Search over pressure for a wanted band gap of ScGa3N4 (P-6m2)

Which pressure gives ScGa3N4 (P-6m2) a band gap of 1.270 eV within 0.010 eV? Runs with LDA in SIESTA answer this. Calculations can be run at 0, 1.5, 3, 4.5 and 6 GPa and at no other settings.

Run 1 at 0 GPa: 1.211 eV. Since the first run, at an extreme setting, fell short, the remaining candidates all lie on one side. 3 GPa gives 1.338 eV. A straight line through the last two runs reaches the target at about 1.4 GPa. The nearest available setting, 1.5 GPa, gives 1.276 eV. The search is complete after three runs, as this result lies within tolerance.